The question addressed here is at which share of Na replaced by Li the lattice parameter c of NaScNCl (R3m) equals 17.5264 Å to within 0.0800 Å. Calculations with PBEsol in the unnamed code are used to answer it. The available runs are restricted to the settings 0, 33.3, 66.7 and 100 %.

The search starts at 0 %, where the result is 19.1225 Å. Because the initial run was made at the extreme setting and its value was too high, the search could continue in one direction only. At 66.7 % the value is 18.3936 Å.

Since the last step did not go far enough, the setting is advanced to 100 %, which yields 17.5467 Å. The result agrees with the target of 17.5264 Å within the tolerance, so no further run is needed.